Searching crystals of three elements for a crystal with a wanted band gap

Which of 15 crystals of three elements has a band gap of 2.71 eV, within 0.20 eV? We calculate the band gap one candidate at a time with HSE06@PBE in GPAW 26.7.0. Structural relaxation was done separately, with LDA.

The table below gives the known mean atomic mass of every candidate.

```
candidate                  mean atomic mass (u)
Al2AsP (Pmn2_1)                            40.0
NaTaO3 (cubic perovskite)                  50.4
SrMgO2 (R-3m)                              36.0
Mg5HgTe6 (P3m1)                            90.6
ZnCdTe2 (R3m)                             108.2
AlAgTe2 (I-42d)                            97.5
Cs2TeCl6 (Fm-3m)                           67.3
ZrHfO4 (I4_1/a)                            55.6
Mg5CdTe6 (C2)                              83.3
Li2SiO3 (Cmc2_1)                           15.0
MgZn5Se6 (P3m1)                            68.8
HfSiO4 (I-4m2)                             45.1
Hf2GeN4 (P2_1/m)                           69.4
NaIO4 (I4_1/a)                             35.6
Zn3SeS2 (Cc)                               56.5
```

Among crystals of three elements, a higher mean atomic mass has mostly gone with a smaller band gap in earlier results. We use this to pick candidates.

1. Starting with HfSiO4, we obtain a band gap of 5.86 eV.
2. The result is above the target. Next is Mg5HgTe6, with a higher mean atomic mass of 90.6 u, giving 1.70 eV.
3. A linear estimate from the last two points suggests a mean atomic mass near 79.6 u. Of those left, Mg5CdTe6, at 83.3 u, comes closest and yields 0.97 eV.
4. Against expectation, Mg5CdTe6 moved the result away from the target. The mean atomic mass is clearly only part of the picture, and we continue. Since the value falls short, we try ZrHfO4, whose mean atomic mass is lower at 55.6 u. It gives 6.25 eV.
5. A straight line through the last two results puts the target at a mean atomic mass of about 74.2 u. The closest remaining candidate is Hf2GeN4 (69.4 u), which gives 2.80 eV.

The search ends here, since this crystal is the one that matches 2.71 eV.